The band gap of GaAlN2 (P3m1) should reach 3.762 eV, within 0.008 eV. The biaxial strain in the (0001) plane needed for this is found from GLLB-SC calculations in GPAW. All structures come from an earlier relaxation with PBE. Calculations are available only at the following settings: -1, 0, +1 and +2 %.

A first run is made at 0 %. It gives 3.714 eV. The value is too low. With only one run the direction is unknown, so a second run follows at -1 %, giving 3.758 eV. With this value inside the tolerance, the search is complete after two runs.